Matching a set minimum direct gap within crystals of four elements

Among 16 crystals of four elements, one with a minimum direct gap within 0.07 eV of 0.33 eV is sought. Calculations with r2SCAN+D3(BJ) in GPAW 26.7.0 are run for one candidate at a time. These calculations start from structures that had already been relaxed with PBEsol. The mean atomic mass is already known for every candidate and is listed below.

```
candidate,mean atomic mass (u)
MgZnPI (P3m1),61.9
InBAsP (Pmn2_1),57.9
AlInCu2Te4 (I-4),97.4
Zn2Hg2SeS3 (P3m1),88.4
ZnCdTeSe (P3m1),96.1
Cu2ZnSnS4 (I-42m),54.9
In3SbAsP (Cm),95.4
AlGa3Sb2P2 (Pmm2),67.7
ZnGa6SiN8 (Pm),39.0
MgSnSeS (R3m),63.5
AlGaInN3 (P3m1),42.3
AlInCu2S4 (I-4),49.6
CaLiAlF6 (P312),20.9
ZnCdSn2O6 (R3),51.1
ZnCd2SeS2 (I-4m2),72.2
AlGa2AsP2 (P3m1),50.5
```

Among crystals of four elements, a higher mean atomic mass has mostly gone with a smaller minimum direct gap in earlier results, and the search uses this as a guide.

The first candidate is MgZnPI, and its minimum direct gap comes out as 1.32 eV. The result exceeds the target. Moving to a higher mean atomic mass, the next candidate is ZnCd2SeS2 (72.2 u), which gives 1.56 eV. The result for ZnCd2SeS2 moved away from the target, against the rule of thumb, so mean atomic mass is not all that counts. The search goes on. With the result too high, Zn2Hg2SeS3 follows, having a higher mean atomic mass of 88.4 u. It gives 0.32 eV. That makes it the crystal sought, and the search stops after three runs.